Selecting from crystals of four elements by maximum zone-centre phonon frequency without LO shift

Exercise: which of 10 crystals of four elements has a maximum zone-centre phonon frequency without LO shift of 391 cm⁻¹, within 10 cm⁻¹? The maximum zone-centre phonon frequency without LO shift is calculated one candidate at a time with PET-OMat-S in UPET 0.3.1. The mean atomic mass is already known for each candidate:

\begin{tabular}{lrr}
\hline
candidate & structure & mean atomic mass (u) \\
\hline
Pd5PtSiGe2 & Pm & 100 \\
TaVMoP3 & P3m1 & 70 \\
Ti2Ta2Al5Ni & P4mm & 65 \\
K2NaWF6 & Fm-3m & 40 \\
Ti2Sn2Pb3C3 & P3m1 & 99 \\
BaMnBiSb & I4/mmm & 131 \\
Pd2PtRuSi8 & Pmm2 & 61 \\
NbRuMo2O10 & P4mm & 39 \\
In5Sb2As2P & Cm & 100 \\
Al6Co2Ni3Cu & Cm & 43 \\
\hline
\end{tabular}

In earlier results for crystals of four elements, crystals with a higher mean atomic mass mostly have a lower maximum zone-centre phonon frequency without LO shift. This rule, which applies to crystals of four elements, directs the search.

The first candidate is Al6Co2Ni3Cu. Its maximum zone-centre phonon frequency without LO shift comes out as 361 cm⁻¹.

The result falls short of the target. We therefore choose NbRuMo2O10, whose mean atomic mass is lower (39 u), and obtain 835 cm⁻¹.

This result is too high. A crystal with a higher mean atomic mass is tried next. That is K2NaWF6, with a mean atomic mass of 40 u. It gives 529 cm⁻¹.

The search stops here after three runs. The rule and the data collected up to this point place the mean atomic mass of the wanted crystal between 40 u and 43 u, and none of the remaining candidates falls in that range. Of all results, Al6Co2Ni3Cu's value of 361 cm⁻¹ came closest.